Which share of Rb replaced by Cs gives RbGa3 (I-4m2) a density of 4.764 g/cm³, within 0.040 g/cm³? Calculations with PBE in GPAW settle this. We pick the answer from 0, 33.3, 66.7 and 100 %, because those are the only settings we can run.

The first run, at 100 %, gives 5.167 g/cm³.

Our first run sits at an extreme setting, and its value comes out too high. Only settings on one side remain, so we try 66.7 % next, which gives 5.005 g/cm³.

We keep going the same way and try 0 %, which gives 4.657 g/cm³.

From the last two runs, a linear estimate gives about 21 %. The nearest setting we can use is 33.3 %, and it gives 4.833 g/cm³.

No setting reaches 4.764 g/cm³ within the tolerance. The target lies between the results for 0 % and 33.3 %, but neither comes close enough. The closest is 33.3 %, with 4.833 g/cm³. A straight line between the two results reaches 4.764 g/cm³ at about 20 %.